# Target ionisation energy of SiGe (zinc blende) and the corresponding thickness of a hydrogen-capped film with (110) faces

An ionisation energy of 5.21 eV, within 0.03 eV, was sought for SiGe (zinc blende) by varying the thickness of a hydrogen-capped film with (110) faces. All runs were performed with PBE0@PBE in GPAW 26.7.0. Before the present calculations, all structures had been relaxed using r2SCAN. Runs are restricted to the settings 3.9, 5.9, 7.8 and 9.8 Å.

The search was begun at 9.8 Å, where 5.15 eV was obtained.

Since the first run, at the outermost setting, gave too low a value, only one direction was left open. Accordingly, 5.9 Å was examined next, and 5.38 eV was obtained.

As the target is bracketed by 5.9 Å and 9.8 Å, the next calculation was carried out at 7.8 Å, which gave 5.22 eV.

This result is within the tolerance, so the search was concluded.

All runs are summarized below in chronological order.

| thickness (Å) | ionisation energy (eV) |
|---|---|
| 9.8 | 5.15 |
| 5.9 | 5.38 |
| 7.8 | 5.22 |